Among 11 crystals of four elements, I looked for one with a minimum direct gap of 1.76 eV within 0.10 eV, calculating the minimum direct gap with LDA in CP2K 2026.2 for one candidate at a time.

The mean nearest-neighbour distance of every candidate is known from earlier calculations and is given in the following table.

```
candidate	structure	mean nearest-neighbour distance (Å)
GaInSeS	Pmn2_1	2.43
ZnCdSeS	Pmm2	2.40
Sb2TeSeS	R3m	2.82
AlB3P2N2	P-6m2	1.75
Al2GaInO6	P-6m2	1.97
ScAl2GaN4	P-42m	1.92
YScGaN3	Cm	2.03
AsPTe2Se	R3m	2.73
Ti2ZnCdO6	R3	1.91
Ga6In2TeSe7	P3m1	2.50
B5SbAs2P2	Imm2	2.03
```

Within crystals of four elements, earlier calculations show that the minimum direct gap mostly moves against the mean nearest-neighbour distance, such that a larger mean nearest-neighbour distance means a smaller minimum direct gap. The search followed this trend. The search opened with Ga6In2TeSe7, which yielded 0.36 eV. That is too low. Moving to a smaller mean nearest-neighbour distance, I calculated YScGaN3, whose mean nearest-neighbour distance is 2.03 Å, and found 1.81 eV. This matches the target of 1.76 eV within the tolerance, so the search ended here after two runs.